The biaxial strain in the (0001) plane at which the maximum zone-centre phonon frequency without LO shift of InS (P-6m2) reaches 309.2 cm⁻¹, within 2.0 cm⁻¹, is sought. It is determined by calculations with LDA in CP2K 2026.2. No settings other than -1.5, 0, +1.5 and +3 % are available for runs.

A first calculation is made at 0 %, with the result 299.1 cm⁻¹.
The value is below the target, and the direction of change is not yet known, so +1.5 % is tried next. It gives 289.5 cm⁻¹.
A straight line through the last two runs reaches the target at about -1.6 %. The nearest available setting, -1.5 %, gives 308.6 cm⁻¹.
The result agrees with the target, 309.2 cm⁻¹, to within the tolerance. The search is therefore stopped.

In the table below, each run is given in the order in which it was performed.

| strain (%) | max. phonon at Γ, no LO shift (cm⁻¹) |
|---|---|
| 0 | 299.1 |
| 1.5 | 289.5 |
| -1.5 | 308.6 |